# Finding the share of Ni replaced by Co that gives YNi4B (P6/mmm) a chosen formation energy

At which share of Ni replaced by Co does the formation energy of YNi4B (P6/mmm) reach -0.48 eV/atom, within 0.01 eV/atom? This section answers the question with SevenNet-l3i5 calculations in SevenNet. The runs can only be made at the following settings: 0, 25, 50, 75 and 100 %.

The search begins with a run at 50 %, which gives -0.40 eV/atom.
The result lies too high. One point alone does not show the trend, so we add a run at 75 %, which yields -0.36 eV/atom.
If we draw a straight line through the last two results, it meets the target at roughly 0 %. We use the closest setting, 0 %, and obtain -0.50 eV/atom.
Since the results at 0 % and 50 % lie on either side of the target, we try 25 %, which lies between them. This gives -0.44 eV/atom.
No available setting meets the tolerance. The neighbouring settings 0 % and 25 % give results on either side of -0.48 eV/atom, and of these 0 % comes closest with -0.50 eV/atom. Interpolating linearly between them, the target would be reached at about 8 %.